This section describes a search: at which biaxial strain in the (100) plane does the strain normal to the plane of Ba3ZrTi2Se9 (P4mm) come to -1.6 %, within 0.2 %? The calculations were done with PBEsol, using VASP. Only the settings -2.4, -1.2, +1.2 and +2.4 % can be computed, and the search is restricted to these values.

The search begins at -2.4 %, with a result of 2.1 %. The result so far is too high, and a crystal that is stretched in a plane usually gets thinner across it. On that basis the search continues with +1.2 %, which returns -1.5 %. This is within the tolerance, so the search ends here.